Calculations with SevenNet-l3i5 in SevenNet 0.13.0 were performed for one candidate at a time, to identify which of 11 crystals of three elements has a density of 5.10 g/cm³ within 0.30 g/cm³.

For all candidates, the mean atomic mass is already known and is given in the following table.

| candidate | structure | mean atomic mass (u) |
|---|---|---|
| NiIrGe | P6_3/mmc | 107.8 |
| AlAsO4 | P3_121 | 27.7 |
| Fe2AsBr | P-6m2 | 66.6 |
| Ca2AgGe | P4/mmm | 65.2 |
| Sn4Se3S | P4/mmm | 93.0 |
| ZrSnTe3 | R3m | 118.5 |
| CaSnF6 | R-3 | 34.1 |
| SiGeO4 | I-4 | 27.5 |
| Mo4SeS7 | R3m | 57.3 |
| Sc3CuO | Pm-3m | 42.9 |
| AuBi8Sb | C222 | 199.1 |

Earlier results for crystals of three elements show that those with a higher mean atomic mass mostly have a higher density. This trend guided the choice of candidates.

First, AuBi8Sb was calculated. The result is 10.27 g/cm³. The result is too high. The next candidate, ZrSnTe3, has a lower mean atomic mass (118.5 u) and gives 5.24 g/cm³. With this result within the tolerance, the search is complete. It required two runs.